Which of 14 gallium-doped crystals has a substitution energy of 0.255 eV, within 0.040 eV? The substitution energy is calculated for one candidate at a time, with PBEsol in GPAW 26.7.0.

The change in volume per atom of every candidate is known from earlier calculations. Here they are.

```
candidate   crystal structure                      defect  change in volume (%)
Mo3Si                   Pm-3n  Ga-doped, cell of 32 atoms                   0.4
Si4Ge2SnC3                R3m  Ga-doped, cell of 30 atoms                   0.0
SiGe2C                  P-4m2  Ga-doped, cell of 32 atoms                   0.2
Si14GeSn                P-42m  Ga-doped, cell of 32 atoms                   0.5
SiGe3Sn2                 P3m1  Ga-doped, cell of 24 atoms                  -2.0
SrAlSi                  P-6m2  Ga-doped, cell of 24 atoms                   1.1
Si2Ge3C                    Cm  Ga-doped, cell of 36 atoms                  -0.4
Si3Sn                   P-4m2  Ga-doped, cell of 32 atoms                  -1.3
NiSiAs           half-Heusler  Ga-doped, cell of 24 atoms                   0.3
CdSiTeC                  P3m1  Ga-doped, cell of 36 atoms                   0.2
Si5Ge3                   P3m1  Ga-doped, cell of 32 atoms                   0.4
LiSb                   P4/mmm  Ga-doped, cell of 32 atoms                   1.1
Ru4Si3Ge                   R3  Ga-doped, cell of 32 atoms                  -0.1
Si7Ge6C                    R3  Ga-doped, cell of 28 atoms                   0.5
```

Earlier results for gallium-doped crystals show a trend. Those with a larger change in volume per atom mostly have a higher substitution energy. This guides the choice.

We start with Ga-doped LiSb. The result is 1.357 eV. Above target, so the search turns to a smaller change in volume per atom. Ga-doped Si3Sn has -1.3 % and gives 0.018 eV. That is too low. So a crystal with a larger change in volume per atom comes next: Ga-doped Si2Ge3C, whose change in volume per atom is -0.4 %. It gives -0.192 eV. For Ga-doped Si2Ge3C, the value went the wrong way. So change in volume per atom alone does not decide the result. We continue. To bring the value up toward the target, we take Ga-doped Si5Ge3, with a larger change in volume per atom of 0.4 %. Its result is 0.282 eV. Close enough. This is the crystal with a result near 0.255 eV, and no more candidates are needed.